### Locating the strain along [001] under uniaxial stress at which ZrO2 (P4_2/nmc) attains a target volume per atom

The aim is to find the strain along [001] under uniaxial stress that brings the volume per atom of ZrO2 (P4_2/nmc) to 11.10 Å³ with a tolerance of 0.02 Å³. Calculations are carried out at the PBEsol level in Quantum ESPRESSO 7.5. Runs are available exclusively at -2.4, -1.2, 0, +1.2 and +2.4 %, and no intermediate settings were examined.

Starting at +2.4 %, we obtain 11.30 Å³.

The present value is too high. Because stretching a crystal usually gives it more volume, the appropriate next setting is +1.2 %, and this yields 11.20 Å³.

The last two runs, joined by a straight line, indicate a setting of about 0.0 %. The nearest available choice is 0 %, returning 11.09 Å³.

At 0 %, the value of 11.09 Å³ lies within tolerance, concluding the search after three runs.